**A target electron affinity among films that contain antimony**

Among 10 films that contain antimony, one with an electron affinity of 3.71 eV, within 0.03 eV, is wanted. Calculations with PBE+D3(BJ) in GPAW 26.7.0 treat one candidate at a time. The crystal structures had been relaxed beforehand with a different method, PBE.

The table below lists the band gap of each candidate, as known from earlier calculations.

```
candidate             crystal structure                    film  band gap (eV)
InSb(110)                   zinc blende                   4.7 Å           1.04
Ga2SbP(100)                      Pmn2_1                   4.1 Å           1.64
Cd2Si2SbAs3(11-20)                    –  8 Å, Sb at the surface           0.26
AlSb(110)                   zinc blende                  13.2 Å           0.72
In3SbAsP(11-20)                    P3m1                   8.9 Å           0.82
Sb4Te3Se3(010)                     C2/m                   8.3 Å           1.07
Al2Ga2BiSb2As(11-20)                  –  9 Å, As at the surface           0.70
BaCdSbF(100)                     P4/nmm                   7.0 Å           0.49
LiZnSb(10-10)                    P6_3mc                  15.5 Å           0.34
Ga3SbAsP(010)                        Cm                   6.2 Å           0.30
```

Among films that contain antimony, a larger band gap has in earlier results mostly gone together with a smaller electron affinity. The search draws on this tendency. Starting with AlSb(110), we obtain 4.12 eV. Since the value is too high, the next candidate should have a larger band gap. For Sb4Te3Se3(010) (1.07 eV), the result is 3.72 eV. The tolerance is satisfied. The search ends with this crystal.